We determine the biaxial strain in the (0001) plane for which the mean nearest-neighbour distance of Ga8P3N5 (P3m1) equals 2.0716 Å within 0.0005 Å, and we do so by running PBE calculations in VASP. For this question, the available settings are -1.5, 0, +1.5 and +3 %, and we cannot compute any values in between.

At 0 %, our first run yields 2.0686 Å.

The current value is too low, and stretching a crystal usually moves its atoms apart. The next setting is therefore +3 %. It returns 2.0749 Å.

A linear estimate from the last two points puts the target at about +1.4 %. The closest setting available is +1.5 %, and it yields 2.0715 Å.

We reach the target at +1.5 %, with a result of 2.0715 Å, after three runs.

To keep track of the steps, the table below sets out every run in the order in which it happens.

```
strain (%)  mean nearest-neighbour distance (Å)
0                                        2.0686
3                                        2.0749
1.5                                      2.0715
```